Choosing the biaxial strain in the (110) plane for ZrTi3O8 (P-4m2) to reach a set band gap

We want to find the biaxial strain in the (110) plane at which ZrTi3O8 (P-4m2) has a band gap of 2.449 eV, allowing a tolerance of 0.008 eV. The calculations use r2SCAN in VASP 6.6.1. Only the settings -3.6, -2.4, -1.2 and 0 % were available for the runs.

We begin at 0 %, which yields 2.488 eV. Since the value from the first run is too high and that run already used the end of the range, every remaining candidate lies on one side. The next candidate, -1.2 %, gives 2.448 eV. This is within the tolerance, and the search ends with two runs in total.